The goal was to identify which of 10 crystals of space group P4/mbm has a band gap of 5.6 eV to within 0.3 eV. For this purpose, the band gap was calculated with r2SCAN in GPAW, one candidate after another. Earlier calculations provide the formation energy for each candidate, and these values are collected in the following table.

| candidate | formation energy (eV/atom) |
|---|---|
| Lu2Pd2Pb | -0.89 |
| YB4 | -0.67 |
| FeGePb | 0.30 |
| K3SiCl7 | -1.78 |
| RbAlF4 | -3.62 |
| Cs3PdF5 | -2.47 |
| Cs3PtF5 | -2.44 |
| Cs3NiF5 | -2.60 |
| K3SiF7 | -3.29 |
| YB2C2 | -0.59 |

The choice of candidates was guided by earlier results for crystals of space group P4/mbm, in which a higher formation energy mostly goes together with a smaller band gap. For the first candidate, Lu2Pd2Pb, we obtain a band gap of 0.0 eV. The value falls short of the target, and we therefore selected K3SiF7, whose formation energy of -3.29 eV/atom is lower. Its calculation gives 7.2 eV. Going by a linear estimate through the last two results, the target lies at a formation energy near -2.76 eV/atom. Among the remaining crystals, Cs3NiF5 is closest with -2.60 eV/atom, and it gives 2.0 eV. The search does not yield a crystal with the desired properties. On the basis of the results already in hand and the rule that directed the choice of candidates, such a crystal would have a formation energy from -3.29 eV/atom to -2.60 eV/atom, but none of the untried candidates lies in this range. The nearest approach to it came from K3SiF7, with 7.2 eV.